## Crystal selection by volume per atom among crystals that contain titanium

Objective: identify which of 13 crystals that contain titanium has a volume per atom of 10.974 Å³, within 0.200 Å³. The volume per atom is calculated for one candidate at a time with PBEsol in Quantum ESPRESSO. Known values of mean atomic mass for all candidates:

```
candidate,structure,mean atomic mass (u)
Ti3GeO8,P-4m2,29
Ti3Mo5,C2/m,78
ZrTiPb2O6,Pmm2,65
TiVC2,P-6m2,31
TiWPS,P-6m2,74
Zr2TiN3,I4/mmm,45
Ti5CN4,I4/m,31
TiIr3,Cu3Au type,156
TiV2MoN4,P3m1,38
Ti3CN2,P-3m1,31
Ti3VO6,R3,29
TiSn3S8,R-3m,55
HfTiO4,C2/m,48
```

Among crystals that contain titanium, a higher mean atomic mass has mostly gone with a larger volume per atom in earlier results. The next candidate is chosen on this basis.

The search begins with Ti3CN2, which gives 9.492 Å³. To raise the result, Zr2TiN3 is chosen, whose mean atomic mass is higher (45 u). Its value is 11.093 Å³. With 11.093 Å³, Zr2TiN3 fulfils the condition, and the search ends after two runs.